Target: a density of 8.70 g/cm³ (tolerance 0.01 g/cm³) for TiTaNb2C4 (P2/m), to be reached by adjusting the strain along [010] under uniaxial stress. Method r2SCAN+rVV10, code unnamed. Only the settings 0, +1.2, +2.4 and +3.6 % are available for runs.

At +3.6 %, the result is 8.64 g/cm³.

Value too low. The correction follows from the fact that stretching a crystal usually lowers its density, so +1.2 % is run next and gives 8.75 g/cm³.

A straight line through the last two runs reaches the target at about +2.3 %. The nearest available setting is +2.4 %, which gives 8.70 g/cm³.

This is within the tolerance, and the search ends after three runs.